The aim is the biaxial strain in the (0001) plane at which GaInTeSe (P-6m2) has a mean nearest-neighbour distance of 2.655 Å (tolerance 0.001 Å). Runs were done with PET-OMat-S+D3(BJ) in UPET 0.3.1. Only -0.5, 0, +0.5 and +1 % can be run, and nothing in between.

A first run at 0 % yields 2.651 Å. The last value is too low, and stretching a crystal usually moves its atoms apart. The next setting is therefore +1 %, with a result of 2.659 Å. Fitting a line through the last two results puts the target near +0.50 %. I ran the nearest setting, +0.5 %: 2.655 Å. That is within the tolerance of the target, so the search stops here after three runs.